## Finding the strain along [0001] under uniaxial stress at which Ta2NbC3 (P-6m2) reaches a set volume per atom

Sought is the strain along [0001] under uniaxial stress that brings the volume per atom of Ta2NbC3 (P-6m2) to 12.85 Å³, to within 0.01 Å³, as calculated with PBEsol in VASP. Results can be obtained for -3, -2, -1 and 0 %, and for no other settings.

Run one is made at 0 % and gives 12.92 Å³. So far the result is too high, and stretching a crystal usually gives it more volume. This points to -2 % as the next setting. It gives 12.76 Å³. Next comes -1 %, the available setting nearest to -0.9 %, where a straight line through the last two runs reaches the target. It gives 12.85 Å³. That result is close enough to the target of 12.85 Å³, and the search stops after three runs.